Worked exercise: using r2SCAN in VASP, determine the strain along [100] under uniaxial stress for which the mean nearest-neighbour distance of FeAs2 (Pnnm) equals 2.3651 Å to within 0.0009 Å. We are restricted to the settings -3, -1.5, 0, +1.5 and +3 %, since runs are possible at these and at no others.

At 0 % the calculation gives 2.3586 Å. Our value is too low at this stage. Since stretching a crystal usually moves its atoms apart, the next setting to try is +1.5 %, and it gives 2.3627 Å. The straight line through the last pair of points crosses the target at about +2.4 %, so the next run is at +3 %, the nearest setting. It yields 2.3672 Å. No available setting meets the tolerance. The target, 2.3651 Å, falls between the results at the neighbouring settings +1.5 % and +3 %, and the nearer of them is +3 %, giving 2.3672 Å. Interpolating linearly between the two, we would reach the target at roughly +2.3 %.